The question was at which biaxial strain in the (010) plane the band gap of Zr2SiGeO8 (Pmmm) reached 1.509 eV, within 0.006 eV. We answered it with PBEsol calculations in VASP. We could run the calculations at -1.5, -1, -0.5 and 0 % and at no other settings.

The search began at 0 %, which gave 1.383 eV. The first run had used the setting at one end of the range. Its result was too low. Only settings on one side were left. The next was -1 %. It gave 1.486 eV. The result improved but did not reach the target. At -1.5 %, further along, we got 1.512 eV. The target of 1.509 eV was met at -1.5 %, with 1.512 eV. That took three runs.